# Matching a wanted band gap among crystals that contain chlorine

Here the aim is to find, among 10 crystals that contain chlorine, one with a band gap of 4.92 eV, within 0.10 eV. The calculations use PBE in VASP and cover one candidate at a time.

The following table collects known values. It lists the formation energy of each candidate, as found in earlier calculations.

```
candidate           formation energy (eV/atom)
Ga2PCl (R-3m)                            -0.30
MgCuPCl (I-4m2)                          -0.48
Cs2Pb2I3Cl3 (Pmmm)                       -1.32
Cs2YAuCl6 (Fm-3m)                        -1.75
Sc2VS4Cl2 (I4/mmm)                       -1.34
CaHCl (P6_3/mmc)                         -1.45
Cr2PCl (P-4m2)                           -0.02
BaHfCCl (R3m)                            -0.81
Cs3K2Cl5 (P4/mmm)                        -1.92
Cs2HfWCl6 (P-3m1)                        -1.30
```

Among crystals that contain chlorine, the formation energy and the band gap mostly move in opposite directions. So a higher formation energy points to a smaller band gap. This guides the next choice. The search starts with BaHfCCl. It gives 0.00 eV. This lies below the target. A crystal with a lower formation energy is tried next: Cs3K2Cl5, at -1.92 eV/atom. The result is 4.90 eV. So this crystal meets the target of 4.92 eV. The search stops.